Using PBE in GPAW, we determine the biaxial strain in the (001) plane at which Ca2ZnN2 (I4/mmm) attains a band gap of 0.72 eV, to within 0.01 eV. We compute this quantity only at -0.8, 0, +0.8 and +1.6 %.

The search begins at +0.8 %, which yields 0.82 eV. Being too high, this result needs a second run to indicate the direction. At +1.6 %, we obtain 0.86 eV. From a linear estimate, the target lies at about −1.20 %. The nearest setting we can use is −0.8 %, and it yields 0.73 eV. This result lies within the tolerance, and the search ends.